Among 9 crystals of space group Imm2, the aim is to find one with a band gap of 2.882 eV, within 0.040 eV, calculating one candidate at a time with r2SCAN in GPAW 26.7.0. Prior to the calculations reported here, each structure was relaxed with PBE.

For all candidates, the known mean atomic mass is given in the following table.

```
candidate	mean atomic mass (u)
Sc2GeTe2Se2	82
SiSn	73
NaNO2	17
VNiPt	102
B5SbP4	30
SiGe	50
AlGaInAs3	73
Ga5SbP4	59
Al5SbP4	38
```

Within crystals of space group Imm2, earlier results show that the band gap is mostly smaller where the mean atomic mass is higher. This tendency guides the selection.

1. With Al5SbP4 as the first candidate, the result is 0.855 eV.
2. Too low a result points to a lower mean atomic mass, and NaNO2, at 17 u, is calculated next, yielding 2.863 eV.

With this result inside the tolerance, the search among crystals ends after two runs.